At which biaxial strain in the (001) plane does the band gap of AlSb (zinc blende) reach 1.003 eV, within 0.010 eV? PBEsol calculations in Quantum ESPRESSO answer this. Calculations are available only at the following settings: 0, +0.5, +1 and +1.5 %.

The first run, at 0 %, gives 1.133 eV. A value that is too high at an extreme setting leaves one direction open. The search moves to +0.5 %, which gives 1.073 eV. The last two runs, joined by a straight line, meet the target at about +1.08 %. The run at +1 %, the nearest available, gives 1.004 eV. The value falls inside the tolerance around the target, 1.003 eV, and the search ends.